The aim was to find which of 12 point defects in crystals that contain selenium had a change in volume per atom of -1.6 %, within 0.1 %. The change in volume per atom was calculated for one candidate at a time with r2SCAN+rVV10 in VASP. Values of the distance to the site's neighbours were available from earlier calculations for all candidates. They are collected in the table below.

| candidate | crystal structure | defect | mean distance to neighbours (Å) |
|---|---|---|---|
| SnSe2 | CdI2 type | Pd-doped, cell of 27 atoms | 2.5431 |
| Ge2Sn2Te3Se | Pm | In-doped, cell of 32 atoms | 3.2854 |
| SnSb2Te2Se2 | R3m | 12.5% Pb | 2.9619 |
| SiPbSe3 | R3m | 25% Ga | 2.2872 |
| GaSe | R3m | 12.5% Br, −1.5% biaxial strain in the (0001) plane | 2.7216 |
| TaSnSe4 | P-3m1 | Sb-doped, cell of 24 atoms | 2.7608 |
| Ge4Se3S | Pm | In-doped, cell of 32 atoms | 2.7847 |
| ZrHfSe4 | P-3m1 | Cl-doped, cell of 36 atoms | 2.7108 |
| PtSnSe4 | P-3m1 | Ga-doped, cell of 24 atoms | 2.6165 |
| Ge3SnSe3S | Pm | Bi-doped, cell of 32 atoms | 2.7848 |
| W2TeSe3 | P3m1 | 16.7% Sb | 2.7792 |
| Bi5SbTe3Se3 | P3m1 | 6.67% Co | 2.5858 |

The choice of the next candidate was guided by earlier results for point defects in crystals that contain selenium: in these, a larger distance to the site's neighbours was mostly found together with a larger change in volume per atom.

First, Sb-doped TaSnSe4 was calculated, giving 3.8 %. Since the value was too high, SiPbSe3 with 25% Ga was calculated next, as its distance to the site's neighbours of 2.2872 Å was smaller. The result was -1.5 %. This crystal met the target of -1.6 % and was therefore the one sought.